For Rh (fcc), the pressure is sought at which the Fermi velocity equals 6.57 ×10⁵ m/s to within 0.02 ×10⁵ m/s. The Fermi velocity is calculated with LDA using VASP. Calculations could be carried out only at the following settings: 0, 5, 10 and 15 GPa.

The series began at 0 GPa, with a result of 6.43 ×10⁵ m/s. Because the first run was made at the extreme setting and its result was too low, the search can proceed in one direction only. The run at 10 GPa followed and gave 6.70 ×10⁵ m/s. A linear estimate from the last two results places the target near 5.2 GPa. The run at 5 GPa, the closest setting available, gave 6.57 ×10⁵ m/s. The result agrees with the target of 6.57 ×10⁵ m/s within the tolerance, so no further runs are needed. The search took three runs.